Tuning the lattice parameter c of LiFeAgTe2 (C2/m) by adjusting the pressure

The question here is at which pressure the lattice parameter c of LiFeAgTe2 (C2/m) reaches 5.2426 Å, within 0.0080 Å. We answer it with PBEsol calculations in VASP. Only the settings 0, 1.5, 3 and 6 GPa were available for the runs.

At 3 GPa, the starting point, the result is 5.2671 Å.

Because pressure usually shortens the lattice parameters, a result that is too high tells us which side of the range to try next. We therefore choose 6 GPa and obtain 5.2275 Å. The search ends without a setting inside the tolerance. The target of 5.2426 Å falls between the results for 3 GPa and 6 GPa, which are adjacent among the available settings, yet both miss it. 6 GPa comes closest, with 5.2275 Å. Interpolating linearly between the two gives an estimate of about 4.9 GPa.